### Finding the pressure that sets the density of SbAs3 (Pm)

At which pressure does the density of SbAs3 (Pm) reach 6.248 g/cm³, within 0.010 g/cm³? Calculations with PBEsol in the unnamed code answer this. Only the values 0, 0.5, 1 and 2 GPa can be sampled in the calculations.

The starting point is 1 GPa. It gives 6.301 g/cm³. The last value was too high. It is known that pressure raises the density. This points to 0 GPa as the next setting. The run gave 6.177 g/cm³. A straight line through the last two runs reaches the target at about 0.57 GPa. The nearest available setting is 0.5 GPa, which gives 6.243 g/cm³. With 6.243 g/cm³ at 0.5 GPa, the target of 6.248 g/cm³ is met. In total, three runs were made.